## Control of minimum direct gap in SrTi2PbO6 (P4mm) by strain along [110] under uniaxial stress

This section searches for the strain along [110] under uniaxial stress that gives SrTi2PbO6 (P4mm) a minimum direct gap of 3.94 eV, with a tolerance of 0.01 eV. All runs use GLLB-SC, as implemented in GPAW. Before these calculations, all structures had been relaxed with PBEsol. The available settings are limited to -3, -1.5, 0, +1.5 and +3 %.

A first calculation at 0 % gives 4.04 eV. This lies above the target, and the direction is not yet known. The second run, at −1.5 %, gives 4.10 eV. A linear estimate from the last two runs places the target near +2.5 %. The closest setting that can be run is +3 %, and it gives 3.94 eV. The result lies within the tolerance, so the search stops here.